# Thickness of a film with (110) faces as a means to set the minimum direct gap of GaAs (zinc blende)

The question is at which thickness of a film with (110) faces the minimum direct gap of GaAs (zinc blende) reaches 0.72 eV, within 0.02 eV. Calculations with PBE in VASP answer it. Values can be obtained at 6.1, 10.2, 14.2 and 18.3 Å, but not in between.

The first run, at 18.3 Å, gives 0.62 eV. Too low a result at the end of the range leaves only one direction open. The first run gave such a result. The next run therefore uses 10.2 Å. It yields 0.90 eV.

The results at 10.2 Å and 18.3 Å enclose the target. The next run is at 14.2 Å, which lies between them. It gives 0.73 eV. This lies close enough to the target of 0.72 eV. The search stops after three runs.